Question: which of 8 sheets that contain gallium has an electron affinity of 4.5 eV, within 0.1 eV? We calculate the electron affinity with r2SCAN in the unnamed plane-wave code, one candidate at a time. Here is the band gap of each candidate, known from earlier calculations:

| candidate | band gap (eV) |
|---|---|
| GaN | 2.750 |
| GaAlN2 | 3.192 |
| GaIn3Te2SeS | 1.748 |
| GaTe | 1.792 |
| Ga2Sb4Te9 | 0.464 |
| Ga3AlN4 | 2.996 |
| Ga3InTe4 | 1.698 |
| ZnGa2Se4 | 0.908 |

Among sheets that contain gallium, a larger band gap has mostly gone with a smaller electron affinity in earlier results, so the search uses that.

Ga3InTe4 first. Its electron affinity is 3.9 eV.

The value falls short. A smaller band gap should help, so ZnGa2Se4, at 0.908 eV. It gives 4.1 eV.

The result is below the target, so we move to a smaller band gap. Ga2Sb4Te9 has 0.464 eV and gives 4.5 eV.

That settles it. This crystal is the one looked for.